# Screening crystals that contain niobium by bulk modulus

Calculations with PET-OMAD-S in UPET are run on one candidate at a time to find which of 13 crystals that contain niobium has a bulk modulus of 281 GPa, within 7 GPa. The table below shows the formation energy of every candidate, as known from earlier calculations.

```
candidate    structure  formation energy (eV/atom)
Hf2TiNb3N6        P3m1                       -1.56
NbAlRu2        Heusler                       -0.64
TaNbCN          P4/mmm                       -0.90
TaNbCN            P31m                       -0.85
Nb3W              Pmma                       -0.01
TiTa2NbAl8        Imm2                       -0.32
Nb3Ag             P2/m                        0.16
ZrTa2Nb2N5      I4/mmm                       -1.31
TaNb2WC4           R3m                       -0.44
NbWMo6            Pmmm                       -0.04
TaNb            P4/mmm                        0.00
NbAgSi2         P4/nmm                       -0.31
Ti3NbSi2Ge2       Pmmm                       -0.51
```

Earlier results for crystals that contain niobium show that those with a higher formation energy mostly have a lower bulk modulus, and this guided the choice of candidates. The search begins with NbAgSi2, and the calculation gives 150 GPa. Being below the target, this calls for a lower formation energy. The next candidate is therefore ZrTa2Nb2N5, whose formation energy of -1.31 eV/atom leads to 291 GPa. That result is too high, so the next candidate is a crystal with a higher formation energy: TaNbCN (P31m), whose formation energy is -0.85 eV/atom. It gives 286 GPa. With this the search ended, since this crystal meets the target of 281 GPa, after three runs in total.